The candidates are 11 crystals of space group Cm that contain phosphorus. The goal is a shear modulus of 77.5 GPa, within 4.0 GPa. Each candidate is calculated separately with r2SCAN in the unnamed plane-wave code. The following table lists the mean nearest-neighbour distance of each candidate. These values come from earlier calculations.

| candidate | mean nearest-neighbour distance (Å) |
|---|---|
| AlGaIn2AsP3 | 2.44 |
| AlGaIn2P4 | 2.41 |
| AlInP2 | 2.41 |
| B4SbAsP2 | 2.01 |
| Al6SbAs4P | 2.44 |
| Al2B4Sb2AsP3 | 2.13 |
| W2PN3 | 1.73 |
| AlIn2BP4 | 2.23 |
| Al2B4Sb2As3P | 2.18 |
| Sc2AlBP4 | 2.23 |
| AgSi2P3 | 2.26 |

For crystals of space group Cm that contain phosphorus, earlier results show a trend. Where the mean nearest-neighbour distance is larger, the shear modulus is mostly lower. The choice of candidates follows this trend.

Candidate one is AlInP2. It yields 42.1 GPa.

The target is higher than this result. The next choice is AlIn2BP4, whose mean nearest-neighbour distance is smaller, at 2.23 Å. It gives 45.1 GPa.

The value is too low. Al2B4Sb2AsP3 is calculated next, because its mean nearest-neighbour distance of 2.13 Å is smaller. The result is 78.9 GPa.

The sought crystal has been found. No further candidates are checked.